The task is to find which of 10 crystals of space group R-3 has a mean nearest-neighbour distance of 2.06 Å, within 0.02 Å. The mean nearest-neighbour distance is calculated for one candidate at a time, with MACE-MPA-0 in MACE 0.3.16.

For each candidate, the mean atomic mass is known in advance, as the following table shows.

| candidate | mean atomic mass (u) |
|---|---|
| ZnSiCl6 | 38.3 |
| LiAsF6 | 24.5 |
| HfTeH2O6 | 40.4 |
| AlGaSe3 | 66.7 |
| LiTaF6 | 37.7 |
| TiZnO3 | 32.2 |
| Li2MgSi2O6 | 17.3 |
| Sc2SnPbO6 | 51.2 |
| La2ScGaO6 | 48.8 |
| LiRuF6 | 27.7 |

Since earlier results for crystals of space group R-3 show that a higher mean atomic mass mostly comes with a larger mean nearest-neighbour distance, we choose the next candidate with this in mind.

AlGaSe3 is calculated first, and its mean nearest-neighbour distance is 2.49 Å. The result is too high, so we pick ZnSiCl6, which has a lower mean atomic mass of 38.3 u. Its calculation gives 2.28 Å. Since the result is above the target, we turn to a crystal with a lower mean atomic mass, namely LiAsF6 (24.5 u). It gives 1.81 Å. Drawing a straight line through the last two results, we expect the target near a mean atomic mass of 31.8 u. The closest remaining candidate is TiZnO3 (32.2 u), which yields 1.92 Å. As this falls short, the next choice is LiTaF6, whose mean atomic mass of 37.7 u is higher, and its result is 1.95 Å. After five runs, the search stops without finding the crystal it was meant to find. The rule behind the search and the values obtained so far place the wanted mean atomic mass between 37.7 u and 38.3 u, but no remaining candidate has a mean atomic mass in that range. Of the crystals computed, LiTaF6 came closest, with 1.95 Å.